**Finding the pressure that gives Si2GeSn (P3m1) a chosen lattice parameter c**

The goal is the pressure at which Si2GeSn (P3m1) has a lattice parameter c of 6.7419 Å, to within 0.0060 Å. Each run uses PBE in CP2K 2026.2. Only 0, 1, 2 and 4 GPa are open to calculation.

The first setting tried is 0 GPa. It yields 6.8068 Å.

The result is too high, and pressure usually shortens the lattice parameters. So 1 GPa is the next setting. It yields 6.7730 Å.

A linear estimate from the last two points gives about 1.9 GPa. We run the closest available setting, 2 GPa, and get 6.7422 Å.

The target is 6.7419 Å, and this result lies within the tolerance. We stop here.